### Searching crystals that contain strontium for a chosen density of states near the Fermi level

There are 9 crystals that contain strontium to choose from. We want one whose density of states near the Fermi level is 0.572 states/eV per atom, to within 0.020 states/eV per atom. The density of states near the Fermi level is calculated for each candidate in turn, with the unnamed code at the HSE12s level.

For all candidates, the mean atomic mass is known in advance:

| candidate | mean atomic mass (u) |
|---|---|
| Sr2Ti2O5 (P4/mmm) | 39.0 |
| SrYFe2O5 (P4/mmm) | 40.9 |
| SrZnSi (P6_3/mmc) | 60.4 |
| SrRhAs (P6_3/mmc) | 88.5 |
| SrGa3Pt (I4mm) | 98.4 |
| SrPtAs (P6_3/mmc) | 119.2 |
| SrIrAs (P6_3/mmc) | 118.3 |
| SrCu2O3 (Cmmm) | 43.8 |
| SrPdAs (P6_3/mmc) | 89.7 |

The choice is guided by earlier results for crystals that contain strontium. They show that a higher mean atomic mass mostly comes with a higher density of states near the Fermi level.

1. For SrGa3Pt, the first candidate, we get 0.343 states/eV per atom.
2. The value falls short. SrPtAs has a higher mean atomic mass, namely 119.2 u. We calculate it and get 0.561 states/eV per atom.

This is the crystal the search was after. It took two runs to find it.